For NbInO4 (Cmmm), which biaxial strain in the (001) plane gives a band gap of 1.93 eV? A result within 0.01 eV counts. We find out with LDA in SIESTA 5.4.2. The calculations can be done at -1, 0, +1 and +2 %. No other settings are available.

First run: at +2 %, we get 1.79 eV. The first run sat at one end of the settings, and the value was too low. There is nowhere to go but the other way. So the next run uses +1 %, which gives 1.86 eV. From the last two runs, a linear estimate puts the target at about 0.0 %. We take 0 %, the closest available. It gives 1.92 eV. The search ends here, after three runs, since this result meets the target within the tolerance.

The following table sums up the runs. Rows follow the order in which they were made.

\begin{tabular}{lr}
\hline
strain (\%) & band gap (eV) \\
\hline
2 & 1.79 \\
1 & 1.86 \\
0 & 1.92 \\
\hline
\end{tabular}